This section looks for the pressure that brings the mean nearest-neighbour distance of Nb5CN4 (R-3m) to 2.16 Å within 0.01 Å. Each run is an r2SCAN calculation in the unnamed plane-wave code. The settings we are able to run are 0, 5, 10 and 20 GPa, and no others.

At 0 GPa, our first calculation gives 2.20 Å. It helps to remember that pressure usually brings the atoms closer together. Our value is too high, so 10 GPa is the next setting on the right side, and it gives 2.18 Å.

A linear estimate from the last two runs points to about 20.0 GPa. We take 20 GPa, the closest available setting, and get 2.16 Å. That is close enough to 2.16 Å, and the search ends after three runs.